This brief records a search for the biaxial strain in the (0001) plane that brings the volume per atom of Li2Zn2AsP (R3m) to 17.1 Å³, to within 0.1 Å³, using PBE as implemented in GPAW 26.7.0. The admissible settings are limited to 0, +1.2, +2.4 and +3.6 %.

A first calculation is made at 0 %, with the result 16.8 Å³.

At this stage the result is too low. It is known that stretching a crystal usually gives it more volume. The search therefore moves to +1.2 %, where the value is 17.1 Å³. This meets the target within the tolerance. The search concludes after two runs.